Target: a minimum direct gap of 3.159 eV for LaHS (P4/nmm), within 0.100 eV, reached by adjusting the thickness of a film with (100) faces. Each run is an r2SCAN calculation in the unnamed plane-wave code. Only the settings 4.1, 8.1, 12.2 and 16.3 Å can be used for runs.

The search begins at 8.1 Å, which gives 1.660 eV.

The value is too low, and the direction to go is not yet clear. A second run at 16.3 Å gives 0.863 eV.

Wrong direction. The next run is made at 4.1 Å, on the opposite side, and gives 3.182 eV.

The target of 3.159 eV is met within the tolerance. The search is complete after three runs.